### Crystals that contain lutetium screened for band gap

The question is which of 11 crystals that contain lutetium has a band gap of 4.9 eV, within 0.2 eV. I calculated the band gap for one candidate at a time, with LDA in PySCF. The geometries come from an earlier relaxation with PBEsol. That is not the method behind the values here. This table lists the known mean atomic mass of every candidate.

```
candidate,mean atomic mass (u)
LuScGa2O6 (P-3m1),45.5
LuTl3 (Cu3Au type),197.0
LuNi2Sn (Heusler),102.8
La2LuYO6 (P3m1),63.8
Lu2SO2 (P-3m1),82.8
LaLuAl2O6 (R32),46.4
LuN (rock salt),94.5
LuNbO4 (P-4m2),55.3
CsLuScAsC (P4_2mc),88.0
LuTaO4 (P-4m2),70.0
Lu2O3 (P-3m1),79.6
```

I went by a trend seen in earlier results for crystals that contain lutetium. Those with a higher mean atomic mass mostly have a smaller band gap.

The search began with LuTaO4. That gives 2.3 eV. Too low, so I picked LaLuAl2O6, whose mean atomic mass is lower at 46.4 u. Its result is 5.0 eV. LaLuAl2O6 reaches 5.0 eV, close enough to 4.9 eV. It took two runs in total.